For CdHgS2 (P3m1), the biaxial strain in the (0001) plane giving a volume per atom of 25.238 Å³ within 0.030 Å³ is searched for, using PET-OMAD-S as implemented in UPET. The settings considered here are restricted to -0.75, 0, +0.75 and +1.5 %.

A first calculation at 0 % gives 25.026 Å³. It is known that stretching a crystal usually gives it more volume. With the current value too low, the calculation was therefore repeated at +0.75 %, which yielded 25.227 Å³. The result is therefore sufficiently close to the target of 25.238 Å³, and no further runs were needed.